The question is which of 15 crystals that contain boron has a minimum direct gap of 2.56 eV, to within 0.20 eV. Candidates are calculated one after the other with PBE in VASP.

For each candidate the mean atomic mass is known in advance, as listed below.

```
candidate   structure  mean atomic mass (u)
Sc2InBN4           Cm                  33.9
AlGa2B3N6        P3m1                  23.6
RbBe2BO3F2        R32                  22.3
In2BN3         P6_3mc                  47.1
Sr3BAsO3     P6_3/mmc                  49.6
YIn2BN4        I4/mmm                  48.2
ZrZnB2O6          R-3                  27.4
LiBO2           I-42d                  12.4
CaLi4B2O6        Pnnm                  14.3
ScB4N5            R3m                  15.8
Sc2GaBN4           Pm                  28.3
Sc3AlB2N6          Cm                  22.3
Y2AlBN4            Cm                  34.0
Ga2BAsN4           Pm                  35.2
Al2In3BN6        P3m1                  41.1
```

Earlier results for crystals that contain boron show that the mean atomic mass and the minimum direct gap mostly move in opposite directions. This trend guides the choice of candidates.

1. First, Y2AlBN4 is examined. Its minimum direct gap is 2.20 eV.
2. The result is below the target. Moving to a lower mean atomic mass leads to Sc2GaBN4, whose mean atomic mass is 28.3 u. The calculation gives 1.86 eV.
3. Contrary to the expected trend, Sc2GaBN4 takes the value further from the target. This shows that the mean atomic mass is not the only factor. The search continues. Since the result is too low, a candidate with a lower mean atomic mass is chosen. AlGa2B3N6 has a mean atomic mass of 23.6 u and gives 2.67 eV.

The candidate AlGa2B3N6 gives 2.67 eV and so meets the target of 2.56 eV. In all, three runs were made.